Among 14 crystals of space group Imm2 that contain carbon, the search looks for a transverse speed of sound of 3.1 km/s, within 0.1 km/s. Each candidate receives its own calculation with PET-OMat-S in UPET.

The following table gives the mean nearest-neighbour distance of each candidate from earlier calculations.

| candidate | mean nearest-neighbour distance (Å) |
|---|---|
| TaNbMoC3 | 2.1987 |
| ZrHf2CN2 | 2.2736 |
| TaNbCrC3 | 2.1642 |
| SiC3 | 1.6318 |
| Ta2SeC | 2.3753 |
| Si5GeC4 | 1.9531 |
| Ta5VC3N3 | 2.0732 |
| TiTa5C3N3 | 2.0993 |
| HfTi2CN2 | 2.1544 |
| Hf3Nb2C2N3 | 2.2558 |
| Hf2NbCN2 | 2.2396 |
| Ge2Pb5C3 | 2.4256 |
| Hf2VCN2 | 2.1819 |
| SiGe8C | 2.3553 |

The search relies on a trend from earlier results for crystals of space group Imm2 that contain carbon: where the mean nearest-neighbour distance is larger, the transverse speed of sound is mostly lower. Starting with Ge2Pb5C3, the search obtains 1.8 km/s. The value is too low, so Hf3Nb2C2N3, with a smaller mean nearest-neighbour distance of 2.2558 Å, comes next and gives 3.6 km/s. By a linear estimate, the target corresponds to a mean nearest-neighbour distance of about 2.3030 Å. Of the candidates left, ZrHf2CN2 with 2.2736 Å comes closest and returns 3.7 km/s. With ZrHf2CN2, the result drifts away from the target, so the rule based on the mean nearest-neighbour distance does not hold here. Since the value lies above the target, the search picks SiGe8C, whose mean nearest-neighbour distance of 2.3553 Å is larger. It gives 3.1 km/s. With this match, the search concludes after four runs.